Finding the biaxial strain in the (001) plane that gives GaInP2 (P-4m2) the wanted mean nearest-neighbour distance

The aim here is to find the biaxial strain in the (001) plane at which GaInP2 (P-4m2) has a mean nearest-neighbour distance of 2.4362 Å, within 0.0020 Å. The calculations use PBE in VASP. Runs exist for -1.5, 0, +1.5 and +3 % and for no other settings.

The search begins at +1.5 %, with a result of 2.4634 Å.

The value so far is too high. Since stretching a crystal usually moves its atoms apart, the next setting to try is -1.5 %, which gives 2.4350 Å.

It is within the tolerance, so the search is done after two runs.

For exactly 2.4362 Å, interpolation between the runs suggests about -1.37 %.